The goal is to find which of 17 crystals that contain barium has a minimum direct gap of 2.85 eV, within 0.10 eV. The minimum direct gap is calculated with PBE in CP2K, one candidate at a time. The next table shows one value per candidate. It is the formation energy, taken from earlier calculations.

```
candidate   structure  formation energy (eV/atom)
Ba3Zr2TiO9      P-3m1                       -3.22
Ba2YNbO6        Fm-3m                       -3.11
BaCaO2         P4/mmm                       -2.53
BaSrZrHfO6      F-43m                       -3.35
KBa4Sb3O       I4/mcm                       -1.33
BaGaAgF6         P312                       -2.68
BaCa2Sb2       Cmc2_1                       -1.05
BaSrZr2O6        Pmm2                       -3.28
BaNaGaF6         P312                       -3.10
BaSrHfTiO6      F-43m                       -3.27
Ba2SrHf3O9       Cmmm                       -3.43
Ba2SnS4          Ama2                       -1.45
BaCaZr2O6        Amm2                       -3.23
BaPbSO            R3m                       -1.52
KBa4Bi3O       I4/mcm                       -1.26
BaSrO2         P4/mmm                       -2.56
Ba2Zr3PbO9     P4/mmm                       -3.01
```

We use a trend to guide the search. For crystals that contain barium, earlier results link a higher formation energy to a smaller minimum direct gap in most cases.

For the first run, I chose Ba2SnS4. Its calculated minimum direct gap is 2.37 eV.

This result is too low. So the next candidate should have a lower formation energy. I chose BaPbSO, with a formation energy of -1.52 eV/atom. It gives 1.85 eV.

Against the rule of thumb, BaPbSO moved the result away from the target. This shows that the formation energy is not all that counts. The search is not finished yet. Since the value is too low, the search moves to a lower formation energy. The next candidate is BaCaO2, with -2.53 eV/atom. It gives 2.23 eV.

The last result is below the target. So I looked for a lower formation energy. Ba2Zr3PbO9 has a formation energy of -3.01 eV/atom and gives 3.40 eV.

I drew a straight line through the last two results. It meets the target at a formation energy of roughly -2.78 eV/atom. BaGaAgF6 is nearest to this, with -2.68 eV/atom, and gives 2.77 eV.

This crystal meets the target. No further candidates need to be checked.